Calculations with PBE+D3(BJ) in VASP 6.6.1 are used to identify which of 11 crystals that contain indium has an effective hole mass of 1.471 mₑ, to within 0.040 mₑ. They are done one candidate at a time. Values of the band gap from earlier calculations are available for all candidates and are listed below.

| candidate | band gap (eV) |
|---|---|
| In4SeS3 (P1) | 0.8 |
| LiInCl4 (R-3m) | 2.1 |
| Al2Ga5InS8 (P3m1) | 1.3 |
| Ga5InTe6 (Cm) | 0.7 |
| InClO (Pmmn) | 2.4 |
| GaInSe2 (Pmn2_1) | 0.5 |
| InSbSe3 (R3m) | 0.4 |
| Ga6In2Te3Se5 (P3m1) | 0.3 |
| Al2Ga5InSe8 (P3m1) | 0.9 |
| GaIn3Se4 (Cm) | 0.3 |
| InBi2SbSe6 (Cm) | 0.4 |

Since earlier results for crystals that contain indium show that a larger band gap mostly comes with a larger effective hole mass, the candidates are chosen with this in mind.

The calculation for InSbSe3, the first candidate, yields 0.377 mₑ. The value is below the target, which points to a larger band gap. Accordingly, InClO (band gap 2.4 eV) is calculated and gives 1.443 mₑ. This agrees with the target of 1.471 mₑ within the tolerance, which identifies the crystal sought after two runs.